We seek the biaxial strain in the (0001) plane at which the minimum direct gap of Al3GaO6 (R3) reaches 6.898 eV within 0.040 eV, using calculations with HSE06@PBE in GPAW 26.7.0. Structural relaxation was carried out beforehand with LDA. Runs exist for -1.5, -0.75, 0, +0.75 and +1.5 % and for no other setting.

A first run at 0 % gives 7.101 eV. The value is too high. Since a single run gives no direction, a second run follows at -0.75 %, giving 7.255 eV. A linear estimate from the last two runs puts the target at about +0.99 %. The nearest setting available is +0.75 %, which gives 6.876 eV. This lies within tolerance, so the search stops after three runs.